## Finding the biaxial strain in the (10-10) plane that gives MnS (R-3m) the wanted density

Question: which biaxial strain in the (10-10) plane brings the density of MnS (R-3m) to 4.45 g/cm³, within 0.01 g/cm³? We use PBEsol calculations in VASP to find out. You can run the calculation at -1.5, 0, +1.5 and +3 %, but at no other setting.

The search starts at −1.5 %, with a result of 4.62 g/cm³. With 0 % we get 4.53 g/cm³. We chose this setting because the last value was too high and stretching a crystal usually lowers its density. A linear estimate from the last two runs gives about +1.3 %. The nearest setting available is +1.5 %. There we get 4.45 g/cm³. We are close enough to 4.45 g/cm³ now, so we stop. In total we made three runs.

The next table shows every run described above, in order.

\begin{tabular}{lr}
\hline
strain (\%) & density (g/cm³) \\
\hline
-1.5 & 4.62 \\
0 & 4.53 \\
1.5 & 4.45 \\
\hline
\end{tabular}